The question is which of 12 crystals of four elements reaches an effective hole mass of 1.4 mₑ, to within 0.1 mₑ. Each candidate is calculated in turn using r2SCAN in VASP 6.6.1.

Earlier calculations provide the band gap of each candidate, as listed below.

\begin{tabular}{lr}
\hline
candidate & band gap (eV) \\
\hline
Mg2SiGeN4 (Pc) & 4.1 \\
AlB2PN2 (I-4m2) & 1.4 \\
AlGaIn3As5 (R3m) & 0.3 \\
Y2TaNbO8 (P2) & 4.0 \\
Sr3HfSn2O9 (P4/mmm) & 2.7 \\
HfPbBi2O6 (Pmm2) & 1.2 \\
YSc2Al3N6 (P2/m) & 1.2 \\
YAgTeS (Pmm2) & 0.5 \\
MgZn5Al4N8 (C2) & 1.7 \\
AlInCu2Te4 (I-4) & 1.0 \\
ZnCd6HgSe8 (P1) & 0.9 \\
CsLiZnF4 (P4/mmm) & 4.7 \\
\hline
\end{tabular}

Earlier results for crystals of four elements show that those with a larger band gap mostly have a larger effective hole mass. This was used to guide the choice of the next candidate. For the first candidate, AlGaIn3As5, the result is 0.1 mₑ. The result is below the target, so we choose a crystal with a larger band gap, namely Sr3HfSn2O9 (2.7 eV). It gives 1.7 mₑ. From a straight line through the last two results, the target should lie at a band gap of about 2.2 eV. MgZn5Al4N8, at 1.7 eV, is the nearest of those left and gives 1.3 mₑ. This crystal is therefore the one the search was looking for.